### Search for a target elastic constant C11 among crystals that contain mercury

I look among 12 crystals that contain mercury for one with an elastic constant C11 of 74 GPa, to within 2 GPa. Each candidate is calculated in turn with CHGNet 0.3.0 in the chgnet package. Table of volume per atom for the candidates, taken from earlier calculations:

| candidate | structure | volume per atom (Å³) |
|---|---|---|
| YHg | CsCl type | 26.0 |
| MgHgSe2 | P-4m2 | 29.0 |
| HgSe | zinc blende | 30.9 |
| HgS | rock salt | 21.7 |
| HgS | zinc blende | 27.0 |
| HgO | rock salt | 15.1 |
| MgCd2HgO4 | R3m | 16.3 |
| La2NiHgO6 | R-3 | 13.2 |
| Ag3Hg | Cu3Au type | 19.1 |
| Hg2SeS | P-4m2 | 28.7 |
| CdCo4HgO8 | F-43m | 11.0 |
| HgCdSe2 | P-4m2 | 30.3 |

In earlier results for crystals that contain mercury, volumes per atom and elastic constants C11 mostly move in opposite directions, a larger volume per atom with a lower elastic constant C11. That guides which candidate I try.

I start with HgCdSe2: 54 GPa.

The result is too low. Next is YHg, with a volume per atom of 26.0 Å³, which is smaller. It gives 67 GPa.

Taking the last two results as a straight line, the target lies at a volume per atom near 23.7 Å³, so I calculate HgS (rock salt) (21.7 Å³) next: 66 GPa.

Against the rule of thumb, HgS (rock salt) takes me further from the target. The volume per atom alone does not decide it, and I go on. Since the value is too low, I pick Ag3Hg, whose volume per atom is smaller at 19.1 Å³. Result: 74 GPa.

This crystal meets the target of 74 GPa, and the search is over.